The biaxial strain in the (111) plane at which the Fermi velocity of Ni3Ge (Cu3Au type) attains 1.49 ×10⁵ m/s, within 0.01 ×10⁵ m/s, was located by means of LDA+SOC calculations in FLEUR MaX-R8.1. The crystal structures used in these calculations had previously been relaxed with r2SCAN. Runs are available at -4.5, -3, -1.5 and 0 % and at no other settings.

At -3 %, the initial run gave a value of 1.52 ×10⁵ m/s.

As this exceeds the target and the direction of change was not yet known, we performed a further calculation at -1.5 %, which yielded 1.45 ×10⁵ m/s.

Although the target of 1.49 ×10⁵ m/s is bracketed by the results for -3 % and -1.5 %, two neighbouring settings, neither lies within the tolerance, so the search stops without a match. The closest result is 1.52 ×10⁵ m/s, obtained with -3 %. Interpolating linearly, the target would be reached at roughly -2.4 %.